### A crystal with the chosen minimum direct gap among crystals of four elements

The question is which of 12 crystals of four elements has a minimum direct gap of 2.49 eV, within 0.10 eV. The minimum direct gap is calculated for one candidate at a time with HSEsol in VASP 6.6.1. These calculations start from structures relaxed earlier with PBEsol. Each candidate's mean atomic mass is already available and appears in the table below.

| candidate | mean atomic mass (u) |
|---|---|
| Ba3Ti2SnO9 (Cmmm) | 51.36 |
| Na2ScAuF6 (Fm-3m) | 40.19 |
| Ba2AgClO2 (R-3m) | 75.00 |
| AlGaIn2O6 (P-6m2) | 42.23 |
| SrZrAl2O6 (P4/mmm) | 32.88 |
| AlIn2AsP2 (P3m1) | 65.58 |
| Li2TiSiO5 (P4/nmm) | 18.87 |
| SrTi2PbO6 (P4mm) | 48.65 |
| Al4Ga4Sb3As5 (Pm) | 70.42 |
| TaTlCu2S4 (Ama2) | 80.08 |
| Mg2CrMoO8 (Amm2) | 27.05 |
| Ba2ScTaO6 (P4/mmm) | 59.66 |

The choice is guided by earlier results for crystals of four elements. In these, crystals with a higher mean atomic mass mostly have a smaller minimum direct gap. The calculation for Na2ScAuF6, the first candidate, gives 2.87 eV. Too high, so I pick SrTi2PbO6, whose mean atomic mass is higher at 48.65 u. Its result is 3.71 eV. The result for SrTi2PbO6 goes against the guide, so mean atomic mass cannot be the only factor. The search continues from here. Since the value is too high, a higher mean atomic mass is needed. AlIn2AsP2 has 65.58 u and gives 1.44 eV. A linear estimate from the last two results gives a mean atomic mass of about 57.75 u. The closest remaining candidate is Ba2ScTaO6 (59.66 u). Its result is 2.46 eV. This is the crystal that was looked for, so the search ends here.